Calculations with MACE-MPA-0 in MACE are used to answer one question: at which share of Ge replaced by Pb does GeSiC2 (P3m1) reach a volume per atom of 12.45 Å³, within 0.20 Å³? The available settings are limited to 0, 33.3, 66.7 and 100 %. Other settings cannot be computed.

The first run, at 66.7 %, gives 13.66 Å³. We are above the target so far. To learn which way to go, we calculate at 100 % as well, which gives 14.60 Å³. The last two runs define a straight line. It meets the target at about 24 %, so we take the nearest setting, 33.3 %. The result is 12.58 Å³. We are now within the tolerance, and the search is complete.